Adjusting the shear strain between [100] and [001] until BaTiO3 (P4mm) has the required extinction coefficient at 193 nm

I looked for the shear strain between [100] and [001] at which the extinction coefficient at 193 nm of BaTiO3 (P4mm) hits 1.027 (tolerance 0.004), using AK13 in VASP. All structures had been relaxed with r2SCAN before these runs. Runs are only available at 0, +1.8, +3.6 and +5.4 %.

The first run, at +3.6 %, gives 1.054. That is too high, and one run doesn't tell which way to go, so I tried +1.8 %: 1.074. A linear estimate from the last two runs points to about +6.0 %, so I ran the nearest setting, +5.4 %: 1.025. That meets the target of 1.027 within the tolerance, so no further runs are needed.